Calculations with PBEsol in GPAW 26.7.0 are used to find the biaxial strain in the (0001) plane at which Ge3N4 (P6_3/m) attains a minimum direct gap of 1.99 eV, to within 0.03 eV. Calculations are available only at the settings -4.5, -3, -1.5 and 0 %.

Starting at -1.5 %, the calculation returns 2.25 eV. This value is too high, and a single run does not show which direction to take, so a second run is made at 0 %. It gives 1.98 eV.

This satisfies the tolerance, which concludes the search. Interpolation between the runs places a value of exactly 1.99 eV at about -0.06 %.